We search 10 crystals that contain indium for one with a minimum direct gap of 0.466 eV, within 0.100 eV. Each candidate is calculated in turn with SCAN in GPAW. We took the structures as relaxed with PBEsol and did not relax them again. Below, each candidate is shown with its mean atomic mass, which is known beforehand.

| candidate | structure | mean atomic mass (u) |
|---|---|---|
| Al3Ga3In2N8 | Pm | 39.5 |
| ScInCu2O4 | P-3m1 | 43.9 |
| InBP2 | P-4m2 | 46.9 |
| In2O3 | R-3c | 55.5 |
| Ga2InAs2P | P3m1 | 72.5 |
| Sc2GaInO6 | R3 | 37.0 |
| GaInP2 | P-4m2 | 61.6 |
| Al2InN3 | P-3m1 | 35.1 |
| ScInN2 | P4/mmm | 46.9 |
| In2AsP | P-4m2 | 83.9 |

The choice is guided by a trend seen in earlier results for crystals that contain indium: a higher mean atomic mass mostly means a smaller minimum direct gap.

First we calculate InBP2 and obtain 0.680 eV. This is too high, so we go to a crystal with a higher mean atomic mass: In2O3, whose mean atomic mass is 55.5 u. It gives 1.717 eV. The result for In2O3 moved away from the target, against the rule of thumb. So the mean atomic mass is not all that counts. We continue the search. Since the value is too high, we move to GaInP2, which has a higher mean atomic mass (61.6 u). The result is 1.375 eV. A straight line through the last two points reaches the target at a mean atomic mass near 77.8 u. The best match left is Ga2InAs2P, with a mean atomic mass of 72.5 u, which gives 0.369 eV. The search ends here, since this crystal is the one sought.